# The density of YTaO4 (P2_1) as a function of biaxial strain in the (001) plane

Target: a density of 7.716 g/cm³ for YTaO4 (P2_1), within 0.020 g/cm³. Setting: biaxial strain in the (001) plane. Method: PBEsol in VASP 6.6.1. Calculations are available only at -2, -1, 0, +1 and +2 %.

The search begins at −2 %, with a result of 8.046 g/cm³. Because stretching a crystal usually lowers its density, a result that is too high points to −1 %. That setting gives 7.963 g/cm³. A linear estimate from the last two runs gives about +2.0 %. We run at +2 %, the closest setting, and obtain 7.710 g/cm³. The target is reached within the tolerance. In total, three runs were made.

All runs described above are listed below in order.

```
strain (%),density (g/cm³)
-2,8.046
-1,7.963
2,7.710
```